Calculations with PBE in VASP were used to find the thickness of a film with (10-10) faces at which LaY (R-3m) has a density of states near the Fermi level of 2.011 states/eV per atom, within 0.010 states/eV per atom. No runs can be made at settings other than 4.2, 5.3, 6.4 and 7.4 Å.

At 4.2 Å, the first run gave 2.388 states/eV per atom. Since the first run already used an extreme setting and its value came out too high, the search could only continue in one direction. The next run was made at 6.4 Å, which gave 2.005 states/eV per atom. With this result the target of 2.011 states/eV per atom is reached within the tolerance, and the search was ended after two runs.